The aim was to find which of 14 crystals that contain gold has a product of resistivity and mean free path of 15.738 ×10⁻¹⁶ Ω m² to within 0.600 ×10⁻¹⁶ Ω m². Candidates were calculated one after another with the unnamed code at the r2SCAN level. Values of the volume per atom are available from earlier calculations for all candidates and are collected in the following table.

| candidate | volume per atom (Å³) |
|---|---|
| AuSnSb (Pmn2_1) | 25.815 |
| AuIr (WC type) | 15.866 |
| BaAl2AuGe (I4mm) | 22.461 |
| InAu3 (Pmm2) | 18.712 |
| BaIn2AuGe (I4mm) | 25.968 |
| In4CuAu (P4/mmm) | 22.207 |
| NiAuSnSb (P3m1) | 19.898 |
| AuPd3 (I4/mmm) | 15.546 |
| Y3Zn2Au (P4/mmm) | 22.742 |
| Al2CoAu (Heusler) | 13.612 |
| In2Ni3Au (P6/mmm) | 16.603 |
| InNi2Au (P4/mmm) | 14.364 |
| Au5Sn (R32) | 18.386 |
| Al2Au (antifluorite) | 18.099 |

Among crystals that contain gold, a larger volume per atom has been found in earlier results to go mostly with a larger product of resistivity and mean free path, and the selection was guided accordingly.

Initially, BaIn2AuGe was calculated, and its product of resistivity and mean free path was found to be 22.330 ×10⁻¹⁶ Ω m².

A crystal with a smaller volume per atom was required, since the result was too high. For In4CuAu, with 22.207 Å³, the calculation yielded 11.179 ×10⁻¹⁶ Ω m².

Fitting a straight line to the last two results pointed to a volume per atom of about 23.745 Å³. Next was Y3Zn2Au, with 22.742 Å³, the nearest available. Result: 15.442 ×10⁻¹⁶ Ω m².

This crystal is therefore the one that was sought, and the search was ended.